This section searches 8 crystals of space group Pmm2 for one with a mean nearest-neighbour distance of 1.915 Å within 0.030 Å. Each candidate's mean nearest-neighbour distance is calculated in turn with rev-vdW-DF2, using Quantum ESPRESSO.

For each candidate, the mean atomic mass is available in advance, as follows.

| candidate | mean atomic mass (u) |
|---|---|
| WMo3Se8 | 91.95 |
| ReWMo2S8 | 68.20 |
| AlBP2 | 24.93 |
| V2ReWS8 | 60.70 |
| Al3Ga5N8 | 33.85 |
| AlBN2 | 16.45 |
| NbW2MoSe8 | 99.03 |
| AlBAs2 | 46.91 |

In earlier work on crystals of space group Pmm2, those with a higher mean atomic mass were mostly found to have a larger mean nearest-neighbour distance. Candidates are picked with this in mind.

The first candidate is AlBN2, whose mean nearest-neighbour distance comes out at 1.541 Å.

The value falls short of the target, so the next candidate should have a higher mean atomic mass. AlBAs2, at 46.91 u, gives 2.071 Å.

A straight line through the two most recent results gives an estimated mean atomic mass of 37.94 u for the target. Al3Ga5N8, whose mean atomic mass of 33.85 u is the nearest available, gives 1.897 Å.

That matches the target of 1.915 Å to within tolerance, so this crystal is the one sought, found after three runs.